**The band gap of crystals of space group R3m and a search for a target value**

We look for a band gap of 4.12 eV, within 0.20 eV, among 12 crystals of space group R3m. The band gap is calculated with HSEsol in VASP 6.6.1, one candidate at a time. The geometry of each crystal was relaxed earlier, using PBEsol. The table below gives the known mean atomic mass of each candidate.

```
candidate  mean atomic mass (u)
AlBAs2                       47
KBrO3                        33
MgZn2S3                      42
AlBP2                        25
HfTiPb2O6                    74
Pb2TeS                      144
AlBN2                        16
Cd5Se2S3                     82
Al2CS                        25
CsGeI3                      117
BaSrZr2O6                    50
LiGaSe2                      59
```

Earlier results for crystals of space group R3m show that those with a higher mean atomic mass mostly have a smaller band gap. We use this to guide the choice.

The first candidate is AlBAs2. Its band gap comes out as 1.02 eV. We are below the target. So we look for a lower mean atomic mass. AlBN2, at 16 u, gives 4.29 eV. The search is over after two runs: this crystal is the one we were looking for.